The question here is which of 12 crystals that contain boron has a formation energy of -2.235 eV/atom, within 0.100 eV/atom. The formation energy is calculated one candidate at a time with PBE+U in VASP 6.6.1. The mean atomic mass of each candidate is already known and is listed in the following table.

| candidate | structure | mean atomic mass (u) |
|---|---|---|
| MnFe2B2O6 | Pnnm | 26 |
| Gd2NiB10 | Pbam | 37 |
| ScCoBO4 | Pmc2_1 | 26 |
| Ba2MnB2O6 | R-3m | 41 |
| Gd2Dy2B5 | Pbam | 77 |
| GdCrB3C | Pbam | 42 |
| EuMoB2 | Imma | 67 |
| Eu2FeB4 | Ibam | 58 |
| Ca2Eu2Ni3B5 | C2/m | 51 |
| MgCrBO4 | Ccc2 | 22 |
| SrMn2B2O6 | I-42m | 29 |
| Gd3MnSi2B5 | Cmcm | 58 |

Since earlier results for crystals that contain boron show that a higher mean atomic mass mostly goes with a higher formation energy, the mean atomic mass serves as a guide in this search.

1. We start with Ca2Eu2Ni3B5, which gives 0.137 eV/atom.
2. This is too high, so a crystal with a lower mean atomic mass is next: MgCrBO4, whose mean atomic mass is 22 u. It gives -2.574 eV/atom.
3. Since the value is too low, the next candidate is MnFe2B2O6, with a higher mean atomic mass of 26 u. Its result is -2.236 eV/atom.

This is the crystal that was looked for, so the search ends here.